Matching a wanted band gap among crystals that contain aluminium

Which of 11 crystals that contain aluminium has a band gap of 0.7 eV, within 0.1 eV? We calculate the band gap for one candidate at a time, with HSE06 in VASP 6.6.1. Earlier calculations supply one number per candidate: its formation energy. The table gives these numbers.

| candidate | structure | formation energy (eV/atom) |
|---|---|---|
| Al2Ga3SbP4 | R3m | -0.488 |
| Sr2VAlO6 | Fm-3m | -2.946 |
| Sc3AlGa4As8 | Pm | -0.654 |
| Ba2AlRuO6 | Fm-3m | -2.377 |
| AlGaAg2O4 | P-3m1 | -1.682 |
| Al2Co | antifluorite | -0.098 |
| Al5InN6 | P3m1 | -1.222 |
| AlIr | CsCl type | -1.183 |
| Zn2AlCuTe4 | Aem2 | -0.551 |
| AlGaRu | Fdd2 | -0.741 |
| Nb6AlPb | Pm-3 | -0.127 |

For crystals that contain aluminium, earlier results point one way. When the formation energy is higher, the band gap is mostly smaller. That helps decide which candidate to try. We start with Al2Co. The result is 0.0 eV. That falls short. Next is Sc3AlGa4As8, whose formation energy is lower at -0.654 eV/atom. The calculation yields 1.4 eV. Draw a straight line through the last two points. It reaches the target at a formation energy of roughly -0.376 eV/atom. Al2Ga3SbP4, at -0.488 eV/atom, is the closest match left. It gives 0.7 eV. So the search has found its crystal. It took three runs.